## WS2 (P6_3/mmc): determination of the uniaxial strain along z that yields a target band gap

The uniaxial strain along z at which the band gap of WS2 (P6_3/mmc) equals 0.50 eV within 0.01 eV is sought. Calculations are carried out with PBEsol in the unnamed plane-wave code. Runs are possible at the following settings only: -3, -2.4, -1.8, -1.2, -0.6 and 0 %.

A first calculation at 0 % yields 0.65 eV. The first run was made at the extreme setting of the range, and the value obtained there was too high. Only settings on one side remain, so -0.6 % is run next. It gives 0.62 eV.

The last two runs are joined by a straight line, which meets the target at roughly -3.00 %. A run at -3 %, the nearest available setting, yields 0.46 eV. A straight line through the last two runs reaches the target at about -2.40 %. The nearest available setting, -2.4 %, is used next and gives 0.50 eV. This is within the tolerance around the target of 0.50 eV, and the search is ended after four runs.